Among 8 crystals of space group R-3m that contain ruthenium, I am looking for one with a bulk modulus of 216.82 GPa, within 7.00 GPa. I calculate the bulk modulus one candidate at a time with PET-OMAD-S in UPET. Earlier calculations already provide the volume per atom of each candidate. I list these values here.

```
candidate,volume per atom (Å³)
Cu3AgRu4,13.17
CuRu,12.62
TiTaAl2Ru4,13.99
RuWN2,9.70
Nb3Ru2N5,10.09
Sc4ZnGa2Ru,17.46
CuAg3Ru4,14.29
Lu4Ag2AuRu,20.45
```

I used a trend from earlier results for crystals of space group R-3m that contain ruthenium. Those with a larger volume per atom mostly have a lower bulk modulus.

Starting with Nb3Ru2N5, I get 278.03 GPa for the bulk modulus. Since the result is too high, I moved to CuRu, whose volume per atom is larger at 12.62 Å³. The result is 224.72 GPa. Drawing a straight line through the two latest results suggests a volume per atom of roughly 12.99 Å³. The closest remaining crystal is Cu3AgRu4, at 13.17 Å³, which yields 227.68 GPa. Against the rule of thumb, Cu3AgRu4 took the result further from the target. The volume per atom is clearly not the only factor, and the search goes on. Since the result is too high, I moved to TiTaAl2Ru4, whose volume per atom is larger at 13.99 Å³. The result is 218.19 GPa. This crystal meets the target of 216.82 GPa, and I stopped the search here.